Calculations with VASP at the PBEsol level were used to find the biaxial strain in the (0001) plane for which the mean nearest-neighbour distance of SiGe (R-3m) lies within 0.0009 Å of 2.3640 Å. I could run the calculations only at the following settings: -1, -0.5, 0, +0.5 and +1 %.

A first run at 0 % resulted in 2.3723 Å.

It is known that stretching a crystal usually moves its atoms apart. Because the current value was too high, this pointed to -0.5 % as the next setting, and the run there gave 2.3680 Å.

A straight line through the last two runs reaches the target at about -0.97 %. The nearest available setting is -1 %, and it gave 2.3638 Å.

This falls within the tolerance, and the search was complete.